## Density of K3As (Fm-3m) as a function of biaxial strain in the (110) plane

The aim was to find the biaxial strain in the (110) plane that brings the density of K3As (Fm-3m) to 2.47 g/cm³, within 0.01 g/cm³. I calculated it with PBEsol in VASP. Only the settings -1, 0, +1 and +2 % are open to calculation here.

I started at -1 %, which gives 2.50 g/cm³. The current value is too high. From physics, stretching a crystal usually lowers its density. The next setting is therefore 0 %, and there the value is 2.46 g/cm³. With this result the search is finished, after two runs in total. Interpolated between the runs, the value of exactly 2.47 g/cm³ lies at about -0.25 %.